The aim here is to find the pressure at which Sr6ZnRu2O12 (C2/m) has a lattice parameter c of 6.8342 Å, give or take 0.0070 Å, using calculations with PBE in GPAW 26.7.0. The calculations can only be run at a fixed set of settings, however: 0, 3, 6 and 9 GPa.

Starting at 3 GPa, we obtain 6.9245 Å. At this point the value is too high. It is well established that pressure usually shortens the lattice parameters, so 6 GPa is the sensible next step. It gives 6.8768 Å. A linear estimate from the last two runs points to roughly 8.7 GPa, so the next run is at 9 GPa, the nearest available, giving 6.8331 Å. That lies within the tolerance, and no further runs are needed.